**Which of the films with (110) faces meets an electron affinity target**

One candidate at a time, the electron affinity is calculated with PBE in Quantum ESPRESSO until one of 14 films with (110) faces gives 1.995 eV within 0.100 eV. Band gap of each candidate, from earlier calculations:

| candidate | crystal structure | film | band gap (eV) |
|---|---|---|---|
| YNbO4(110) | C2/c | 14.4 Å | 3.6 |
| ZnTe(110) | zinc blende | 6.6 Å | 1.7 |
| GeSn(110) | zinc blende | 11.0 Å, H-capped | 0.3 |
| K2SiHF5(110) | – | 12 Å, H at the surface | 4.7 |
| BN(110) | zinc blende | 6.4 Å | 2.2 |
| ZnBeSe2(110) | I-42d | 5.8 Å | 2.2 |
| GaP(110) | – | 12 Å, P at the surface | 1.2 |
| LiAgF2(110) | I-42d | 7.3 Å | 2.1 |
| KCl(110) | CsCl type | 8.1 Å | 4.1 |
| In3AsP2(110) | – | 13 Å, As at the surface | 0.9 |
| CdSe(110) | – | 13 Å, Se at the surface | 1.1 |
| PbS(110) | rock salt | 4.3 Å | 1.8 |
| Pb2ClOF(110) | Cmme | 5.3 Å | 3.0 |
| CsRbClF(110) | P4mm | 12.6 Å | 4.6 |

Earlier results for films with (110) faces show that a larger band gap mostly goes with a smaller electron affinity. This guides the choice of the next candidate. First run on ZnTe(110): 3.566 eV. A larger band gap should lower the result. Candidate Pb2ClOF(110) (3.0 eV) gives 2.460 eV. Linear estimate from the last two results: band gap about 3.5 eV. Closest remaining candidate YNbO4(110) (3.6 eV) gives 1.931 eV. The target was 1.995 eV, and this crystal meets it. Search stopped after three runs.